The aim is to identify the biaxial strain in the (001) plane for which MnIn2O4 (spinel) exhibits an in-plane stress of -2.55 GPa within 0.30 GPa. The calculations employ PBE as implemented in the unnamed plane-wave code. Runs could be performed exclusively at -1.5, -0.75, +0.75 and +1.5 %, and no intermediate settings were considered.

The search starts at +0.75 % and returns 1.24 GPa. The value obtained so far is too high. Since more stretching needs more tensile stress, the next run used -0.75 %, which gave -1.30 GPa. The straight line through the preceding two runs meets the target at roughly -1.49 %. At the nearest available setting, -1.5 %, the result is -2.65 GPa. This falls within the tolerance, and the search is accordingly concluded.